## Target mean nearest-neighbour distance of TiPdSi2 (Pmc2_1) by varying the biaxial strain in the (001) plane

Using UPET and PET-OMat-S, we sought the biaxial strain in the (001) plane at which the mean nearest-neighbour distance of TiPdSi2 (Pmc2_1) comes to 2.4905 Å, with a tolerance of 0.0030 Å. The possible settings are -1.5, 0, +1.5 and +3 %, and no others.

Starting at -1.5 %, we obtain 2.4553 Å. The value so far is too low. Since stretching a crystal usually moves its atoms apart, the next setting is 0 %, which gives 2.4701 Å. From a straight line through the last two runs, the estimate is +2.1 %. The run at +1.5 %, nearest to it, gives 2.4912 Å. At +1.5 %, 2.4912 Å meets the target of 2.4905 Å, after three runs.